Calculations with PBEsol in Quantum ESPRESSO were run for TiRuTe (half-Heusler) to find the biaxial strain in the (111) plane giving a density of 7.841 g/cm³, within 0.020 g/cm³. The available settings were 0, +1.5, +3 and +4.5 %, and no runs were made at other values.

The first run, at 0 %, gave 8.182 g/cm³. The next setting followed from physics: stretching a crystal usually lowers its density. As the value was too high, we ran +3 %, which gave 7.946 g/cm³. From the last two runs, a linear estimate placed the target near +4.3 %. We used the closest available setting, +4.5 %, and obtained 7.832 g/cm³. This met the requirement, and no further runs were made.